I am searching for the biaxial strain in the (100) plane that brings the minimum direct gap of Ba2ZrTiO6 (P4/mmm) to 2.051 eV, within 0.020 eV. Each run is an LDA calculation in SIESTA. I used structures relaxed beforehand with PBE. The settings open to me are 0, +1, +2 and +3 %, and nothing else.

Starting at 0 %, I get 2.182 eV. My starting point was already at the end of the range, and the result there was too high. That leaves only one direction to go, so the next run was +2 %, which gave 2.002 eV. By a straight line through the last two results, the target lies at about +1.5 %. I ran the nearest setting, +1 %, and got 2.094 eV. No setting hits the target. +1 % and +2 % are neighbours, and 2.051 eV lies between their results, but neither is within tolerance. The closest is +1 % with 2.094 eV. A straight line between the two reaches 2.051 eV at about +1.5 %.